Which strain along [100] under uniaxial stress gives the target density for YSc5N6 (C2/m)

The question was at which strain along [100] under uniaxial stress the density of YSc5N6 (C2/m) reached 4.62 g/cm³, within 0.01 g/cm³. I answered it with calculations using PBEsol in the unnamed plane-wave code. I was limited to runs at 0, +1, +2 and +3 %, so no intermediate settings were tried.

The starting point was 0 %, and the run there gave 4.71 g/cm³. With the result too high, I used the fact that stretching a crystal usually lowers its density to pick the side of the next step. +2 % gave 4.65 g/cm³. From a linear estimate based on the last two runs, the target lay at about +3.0 %. I used +3 %, the nearest setting available, and got 4.62 g/cm³. That was within the tolerance of the target, so the search stopped there.